**Search over biaxial strain in the (001) plane for a chosen minimum direct gap of HfTiO4 (I-4m2)**

This entry records a search over biaxial strain in the (001) plane for HfTiO4 (I-4m2). The target is a minimum direct gap of 2.447 eV, within 0.006 eV, and each run is a WC calculation in FLEUR. The geometries come from an earlier relaxation with PBEsol. The available runs cover -1, 0, +1 and +2 % and nothing in between.

The run at 0 % comes out at 2.511 eV.

The result lies above the target. I do not yet know which way to go, so I try +1 %, which gives 2.466 eV.

The last step went the right way but not far enough, so I go further, to +2 %. It gives 2.434 eV.

This search has no successful setting. Between the neighbouring settings +1 % and +2 % the result passes the target of 2.447 eV, but neither run lands within the tolerance. I record +2 %, at 2.434 eV, as the closest. A straight line between the two results crosses the target at about +1.6 %.